The aim here is to find the strain along [001] under uniaxial stress at which Ge2Sn2Te3Se (Cm) attains a mean nearest-neighbour distance of 2.9018 Å, to within 0.0007 Å. The mean nearest-neighbour distance is computed with revPBE in SIESTA 5.4.2. Calculations are available only at the following settings: -3, -2, -1 and 0 %.

A first calculation at 0 % gives a value of 2.9003 Å.

With the extreme setting already giving too low a value, the search can only proceed in one direction. The next run therefore uses −2 %, and the value it gives is 2.9077 Å.

With the target between the values at −2 % and 0 %, a run at the intermediate setting −1 % follows. It yields 2.9038 Å.

The settings −1 % and 0 % are neighbours in the available range, and the target of 2.9018 Å lies between their results, yet neither result falls within the tolerance. The closest is 0 %, with 2.9003 Å. A straight line between the two results would reach the target at about −0.4 %.